For AlGa2InSb2As2 (Cm), which pressure gives a lattice parameter b of 4.329 Å, within 0.003 Å? Each run is a PBE calculation in CP2K. Only the following settings are available: 0, 0.5, 1 and 2 GPa.

The search begins at 1 GPa, with a result of 4.299 Å. Because pressure usually shortens the lattice parameters and the current value is too low, the next setting to try is 0.5 GPa. This yields 4.312 Å. Draw a straight line through the last two results. It meets the target at roughly -0.15 GPa. Next run: 0 GPa, giving 4.327 Å. The target was 4.329 Å. This result is within the tolerance, so the search ends.